Here the pressure is varied until the lattice parameter a of Ta (bcc) comes to 3.27 Å, allowing 0.01 Å either way. Each run is a PBE calculation in VASP. The set of settings is fixed at 0, 5, 10 and 20 GPa, and runs outside that set are not possible.

The first run, at 0 GPa, gives 3.32 Å.

The value so far is too high. Since pressure usually shortens the lattice parameters, the next setting to try is 5 GPa, which gives 3.29 Å.

A straight line through the last two runs reaches the target at about 8.3 GPa. The nearest available setting is 10 GPa, which gives 3.27 Å.

This result is close enough to 3.27 Å, and the search ends after three runs.